Finding the biaxial strain in the (0001) plane at which CoPtO2 (R-3m) reaches a target volume per atom

Which biaxial strain in the (0001) plane gives CoPtO2 (R-3m) a volume per atom of 10.40 Å³? We accept results within 0.03 Å³. The calculations use the unnamed code with r2SCAN. The choice is limited to -1.2, 0, +1.2 and +2.4 %. A run at a setting in between is not possible.

We begin with 0 % and obtain 10.23 Å³. From physics we know that stretching a crystal usually gives it more volume. The current value is too low, so we move to +2.4 %. The result is 10.62 Å³. The linear estimate from the last two runs is about +1.0 %. The closest setting we can use is +1.2 %. There the result is 10.42 Å³. This is close enough to 10.40 Å³. The search ends after three runs.